The question for Se (P3_121) is at which share of Se replaced by S its density reaches 2.3 g/cm³, within 0.2 g/cm³. We answer it with PBE+D3(BJ) calculations in GPAW. We can run the calculation at 0, 11.1, 44.4, 77.8 and 100 %, but not at settings between these values.

Our first calculation was done at 11.1 %. It gives 5.1 g/cm³.

The value is above the target. With only one point we cannot yet see the direction, so the next run was at 44.4 %, giving 4.1 g/cm³.

The last step went the right way but not far enough, so the next run is at 77.8 %, further on. It gives 3.0 g/cm³.

Drawing a straight line through the last two results puts the target at roughly 99 %. The next run was therefore at 100 %, the nearest available setting, and gives 2.3 g/cm³.

This result is inside the tolerance, so the search is complete.

The runs described so far are summarised below, in the order in which we made them.

```
share replaced (%)  density (g/cm³)
11.1                            5.1
44.4                            4.1
77.8                            3.0
100                             2.3
```